Among 10 crystals of space group Pnma, one with a band gap of 4.8 eV (tolerance 0.2 eV) is sought. The band gap is calculated candidate by candidate using r2SCAN in GPAW 26.7.0.

For reference, the table below lists the formation energy of every candidate from previous calculations.

| candidate | formation energy (eV/atom) |
|---|---|
| ZnSbS | -0.38 |
| TiNiGe | -0.71 |
| BiSeI | -0.57 |
| AlSiP3 | -0.38 |
| CaH2 | -0.67 |
| HfO2 | -3.69 |
| CsGeI3 | -1.07 |
| PbF2 | -2.54 |
| CaF2 | -4.19 |
| Cr3C | 0.11 |

The choice is guided by earlier results for crystals of space group Pnma: in these, the band gap is mostly smaller where the formation energy is higher.

The search starts with CsGeI3, which gives 2.4 eV.

The result falls short of the target, so a crystal with a lower formation energy is needed. PbF2, with -2.54 eV/atom, gives 4.7 eV.

With this result the crystal sought has been found, and the search ends.